Tuning the mean nearest-neighbour distance of IrO2 (rutile) by thickness of a film with (100) faces

The thickness of a film with (100) faces at which IrO2 (rutile) has a mean nearest-neighbour distance of 1.9671 Å (tolerance 0.0004 Å) is determined from a series of PBE calculations with VASP 6.6.1. Calculations are available only at 4.5, 6.8, 9.1 and 11.4 Å.

At 9.1 Å, the calculation yields 1.9702 Å. Too high, and with a single point the direction is undetermined. A second run at 11.4 Å yields 1.9759 Å. The value moved away from the target. A run at 6.8 Å, on the opposite side, gives 1.9701 Å. Since the change was in the right sense but too small, 4.5 Å is tried next, giving 1.9672 Å. This is within the tolerance of the target, and the search ends.